Screening crystals with the spinel structure for a target formation energy

Task: find which of 13 crystals with the spinel structure has a formation energy of −1.841 eV/atom, within 0.080 eV/atom. The formation energy is calculated for one candidate at a time with SevenNet-l3i5 in SevenNet. Each candidate's volume per atom, as obtained in earlier calculations, is given here.

```
candidate  volume per atom (Å³)
Mn2NiSe4                  19.01
Ti2FeS4                   17.89
Mg2PbO4                   12.45
FeNi2S4                   14.72
Zn2GeO4                   10.80
Mn2ZnS4                   16.80
CdAl2O4                   10.86
Cu2SnO4                   11.77
Zn2SiO4                   10.08
Ga2CdO4                   11.95
Mg2GeO4                   10.39
Zn2SnO4                   12.05
Mn2NiS4                   16.08
```

For crystals with the spinel structure, the formation energy is mostly higher where the volume per atom is larger, according to earlier results. The next candidate is chosen on this basis. First, Mn2NiS4 is calculated. Its formation energy is −0.592 eV/atom. This is too high, so the next candidate has a smaller volume per atom: CdAl2O4, with 10.86 Å³. It gives −2.436 eV/atom. A straight line through the last two results puts the target at a volume per atom of about 12.54 Å³. Of the remaining candidates, Mg2PbO4 comes nearest (12.45 Å³) and gives −1.894 eV/atom. The search stops here, since this crystal matches −1.841 eV/atom.